Search among crystals of four elements for a crystal with a set mean nearest-neighbour distance

The question addressed is which of 12 crystals of four elements has a mean nearest-neighbour distance of 2.4690 Å, within 0.0200 Å. The mean nearest-neighbour distance is calculated one candidate at a time with r2SCAN in VASP. Each candidate is listed below with its mean atomic mass, which was known beforehand.

| candidate | structure | mean atomic mass (u) |
|---|---|---|
| Ta2CrW3C6 | Cm | 86.5 |
| Ga4Sb2AsP | Pm | 78.5 |
| Fe3CoNi4B4 | Amm2 | 42.0 |
| La2AlRuO6 | R-3 | 50.2 |
| KNaBeF4 | P6_3 | 21.0 |
| GaSb2As2P | I-4m2 | 82.3 |
| Ta4SnPbC4 | P3m1 | 109.8 |
| Al4As2PN | Pmm2 | 37.8 |
| Al3InBAs5 | R3m | 58.1 |
| Cs2AuPBr6 | P4/mmm | 97.3 |
| ZrNb2Pb3O9 | Cm | 69.5 |
| Hg2Ge2N3Cl3 | R3 | 69.5 |

In choosing candidates, use is made of earlier results for crystals of four elements, in which a larger mean nearest-neighbour distance was mostly found where the mean atomic mass was higher.

1. A first calculation was made for ZrNb2Pb3O9, giving 2.1239 Å.
2. The value is too low. The search moves to a higher mean atomic mass. For Cs2AuPBr6, with 97.3 u, the result is 2.8394 Å.
3. According to a straight line through the last two results, a mean atomic mass of about 82.9 u is needed. The nearest remaining candidate, GaSb2As2P (82.3 u), gave 2.5959 Å.
4. From a straight line through the last two points, the target is expected at a mean atomic mass of about 74.5 u. The run was made for Ga4Sb2AsP, whose mean atomic mass of 78.5 u is closest, giving 2.4628 Å.

The target of 2.4690 Å is met by this crystal, so the search is ended here.